## Finding a crystal with a chosen formation energy among crystals that contain germanium

We search 14 crystals that contain germanium for a formation energy of -1.509 eV/atom, within 0.100 eV/atom, calculating one candidate at a time with WC in SIESTA.

We know the volume per atom of every candidate from earlier calculations. The table shows them.

| candidate | volume per atom (Å³) |
|---|---|
| Hf3Ge3N8 (Pm) | 14.343 |
| Mg2SiGeO6 (C2/m) | 8.831 |
| TaGePbBiO6 (F-43m) | 15.273 |
| Zr2GeSnO8 (Cmm2) | 11.967 |
| Si9Ge (R3m) | 20.572 |
| GeBiSbSe4 (I-4m2) | 26.863 |
| ZnGeN2 (I-42d) | 11.451 |
| MgGeN2 (R3m) | 12.274 |
| Si2Ge2SnC (P3m1) | 19.790 |
| Cs2GeSnI6 (P4/m) | 43.089 |
| GeSnO4 (Pmmm) | 11.238 |
| MgZnGeO4 (Cm) | 11.970 |
| Ge5Sn2Te7 (C2/m) | 28.110 |
| ZrHfCo4Ge4 (Cmmm) | 14.333 |

Among crystals that contain germanium, a larger volume per atom mostly goes with a higher formation energy, judging by earlier results. That guides our choice here. We start with Hf3Ge3N8, and its formation energy comes out at -0.953 eV/atom. The result is above the target, so we go for a smaller volume per atom. With Mg2SiGeO6, at 8.831 Å³, we get -2.381 eV/atom. A straight line through the last two results aims at a volume per atom near 12.197 Å³. So we run MgGeN2, whose volume per atom of 12.274 Å³ is the closest left, and get -0.573 eV/atom. If we draw a straight line through the last two points, the target sits near a volume per atom of 10.492 Å³. The closest remaining candidate is GeSnO4, at 11.238 Å³, and it gives -1.506 eV/atom. This crystal meets -1.509 eV/atom, and we need to look no further.